**Tuning Si3GeSn2 (Imm2) to a wanted transverse strain by varying the strain along [010] under uniaxial stress**

At what strain along [010] under uniaxial stress does Si3GeSn2 (Imm2) reach a transverse strain of 0.7 %, to within 0.1 %? Calculations with GFN1-xTB in tblite can settle this. The choice is limited to -2, -1, +1 and +2 %, so any answer has to be one of those.

Starting at +2 %, the run gives -0.7 %. The value so far is too low. Since a crystal that is stretched in one direction usually shrinks across it, the next setting to try is -1 %, and that gives 0.3 %. Fitting a straight line to the last two runs suggests -2.2 %. The closest setting on offer is -2 %, and the result is 0.7 %. That is within the tolerance, so the search stops here.